Matching a wanted elastic constant C33 with one of the crystals of four elements

Which of 11 crystals of four elements has an elastic constant C33 of 164 GPa, within 10 GPa? We calculate the elastic constant C33 for one candidate at a time, with PBEsol in Quantum ESPRESSO.

We start from the mean nearest-neighbour distance values of the candidates, which come from earlier calculations:

| candidate | structure | mean nearest-neighbour distance (Å) |
|---|---|---|
| HfCu2HgS4 | I-42m | 2.333 |
| Al3Ga2As3P2 | R3m | 2.403 |
| K2TaNbO6 | P4/mmm | 2.156 |
| Ca2MgSbN | P4/mmm | 2.477 |
| GaBSbP | P3m1 | 2.146 |
| Sc2AlInN4 | I4/mmm | 2.142 |
| Ti2Pt2SiGe | P-4m2 | 2.536 |
| YScIn2N4 | R-3m | 2.317 |
| Zr2HfCN2 | P-3m1 | 2.260 |
| Ca4SbAsO | I4mm | 2.598 |
| Li2SbPO6 | R-3 | 1.784 |

We can use a trend from earlier results: in crystals of four elements, a larger mean nearest-neighbour distance usually comes with a lower elastic constant C33.

The first candidate is Zr2HfCN2, with an elastic constant C33 of 445 GPa. Since the value is too high, the next candidate has a larger mean nearest-neighbour distance: Ca4SbAsO with 2.598 Å, giving 86 GPa. From the last two results, a linear estimate gives a mean nearest-neighbour distance of about 2.525 Å. We take Ti2Pt2SiGe, the nearest remaining crystal at 2.536 Å, and get 236 GPa. After three runs, we stop. The results and the search rule point to a mean nearest-neighbour distance between 2.536 Å and 2.598 Å for the wanted crystal. No candidate left untried has a value there. The nearest we found was 236 GPa, for Ti2Pt2SiGe.